**Search for the biaxial strain in its plane that gives InSnBiTe4 (single layer) a target mean nearest-neighbour distance**

At which biaxial strain in its plane does InSnBiTe4 (single layer) have a mean nearest-neighbour distance of 3.0560 Å? A deviation of up to 0.0009 Å is accepted. The search uses MACE-MPA-0 calculations run in MACE 0.3.16. The set of accessible settings is limited to -0.75, 0, +0.75 and +1.5 %.

At 0 %, the first run gives 3.0620 Å.

Status: the value is too high. Known relation: stretching a crystal usually moves its atoms apart. Next setting: −0.75 %. Result: 3.0560 Å. This lies within the tolerance. The search ends after two runs.